We wish to know the pressure at which the minimum direct gap of PbTiO3 (P4mm) comes to 2.424 eV, give or take 0.030 eV. Calculations with TASK, carried out in GPAW 26.7.0, will settle the question. Before these calculations were made, each structure was relaxed using PBEsol. The settings at which a run can be made are 0, 4, 8 and 12 GPa, and none besides.

The opening run is made at 4 GPa, and it returns 2.602 eV. Too high so far. To learn which way the value moves, we add a run at 8 GPa, which yields 2.443 eV. This is within the tolerance, so the search stops here.